**The density of crystals that contain niobium: a search for a target value**

The task is to find, among 12 crystals that contain niobium, one whose density equals 6.90 g/cm³ within 0.10 g/cm³. Calculations with PET-OMat-S+D3(BJ) in UPET are done one candidate at a time.

The mean atomic mass requires no new calculation. The table shows it for every candidate.

| candidate | mean atomic mass (u) |
|---|---|
| NbInO4 (P2/c) | 45.3 |
| TaNbSb2 (Cc) | 129.3 |
| Ta2NbSbO10 (Pmm2) | 52.6 |
| KNa2Nb3S9 (P3m1) | 43.5 |
| NbVO5 (Cm) | 32.0 |
| LiNbO3 (C2/m) | 29.6 |
| NaNbN2 (R-3m) | 36.0 |
| TaNbO5 (Pm) | 50.6 |
| NbI2Cl2 (Immm) | 83.5 |
| Sr2NbGaO6 (Fm-3m) | 43.4 |
| Rb2KNb3O9 (P3m1) | 42.2 |
| NbBiBr8 (C2/m) | 94.1 |

Among crystals that contain niobium, a higher mean atomic mass mostly goes with a higher density. We use this to guide the search. The starting candidate is NaNbN2. The value obtained is 5.04 g/cm³. The result lies below the target. We therefore turn to a crystal with a higher mean atomic mass: Ta2NbSbO10, at 52.6 u. Its value is 6.88 g/cm³. The result matches the target of 6.90 g/cm³. This crystal is the one sought.